For Sn (Pm-3m), a Fermi velocity of 13.248 ×10⁵ m/s is targeted, with a tolerance of 0.030 ×10⁵ m/s. The pressure is varied, and each setting is calculated with optB86b-vdW in VASP. The search is restricted to 0, 2, 4 and 8 GPa, since runs are possible at these settings alone.

The search begins at 0 GPa, which gives 13.087 ×10⁵ m/s. The first run was made at an extreme setting. Its result was too low. This left only the settings on one side as candidates. The next choice was 4 GPa, which gave 13.450 ×10⁵ m/s. Drawing a straight line through the last two points places the target near 1.8 GPa. At 2 GPa, the nearest setting, the result is 13.268 ×10⁵ m/s. This value is within the tolerance. The search ends after three runs.